# Searching crystals of three elements for a wanted maximum zone-centre phonon frequency without LO shift

This search covers 8 crystals of three elements. The goal is a maximum zone-centre phonon frequency without LO shift of 294.05 cm⁻¹, within 3.00 cm⁻¹. Candidates are calculated one at a time with PET-OMAD-S in UPET.

We start from known values. The table shows the mean nearest-neighbour distance of each candidate, taken from earlier calculations.

```
candidate,mean nearest-neighbour distance (Å)
HfAlPd2 (Heusler),2.75
Hg5Te4S (Imm2),2.70
LiInSi (half-Heusler),2.69
InTlSe2 (I4/mcm),2.87
Mg2Sn2As3 (R3m),2.72
Ti3PtSi4 (Pm),2.46
CaAgAs (P-62m),2.80
Rb3Sb2Cl9 (P321),2.76
```

For crystals of three elements, earlier results link two properties. A larger mean nearest-neighbour distance mostly comes with a lower maximum zone-centre phonon frequency without LO shift. We pick candidates with this in mind. The first calculation is for InTlSe2. It gives 227.29 cm⁻¹. This is too low. So we pick a crystal with a smaller mean nearest-neighbour distance: Rb3Sb2Cl9, with 2.76 Å. It gives 294.14 cm⁻¹. This crystal meets the tolerance. The search ends after two runs.